**Finding the biaxial strain in the (010) plane that gives Al2GaInO6 (Cm) a chosen in-plane stress**

For Al2GaInO6 (Cm), which biaxial strain in the (010) plane gives an in-plane stress of -5.71 GPa, within 1.00 GPa? We answer this with calculations in VASP, using PBEsol. Only the settings -3, -1.5, +1.5 and +3 % are available for calculation.

The search starts at +1.5 %. The result there is 4.92 GPa. So far the result is too high. Given that more stretching needs more tensile stress, the setting on the side indicated is -1.5 %, and it yields -5.23 GPa. This is within the tolerance of the target, and the search is complete.